This search aimed to find the pressure that brings the lattice parameter c of LuNbO4 (P-4m2) to 5.2122 Å, within 0.0100 Å. All runs used PET-MAD-S 1.6 in UPET 0.3.1. Only the settings 0, 5, 10, 15 and 20 GPa were available for the runs.

At 0 GPa, the first calculation gave 5.2806 Å. Because pressure usually shortens the lattice parameters and the last result was too high, the next setting followed directly: 10 GPa. Its run gave 5.1537 Å. A linear estimate from the last two runs gave about 5.4 GPa. At 5 GPa, the nearest available setting, the result was 5.2110 Å. This was close enough to 5.2122 Å, which ended the search after three runs.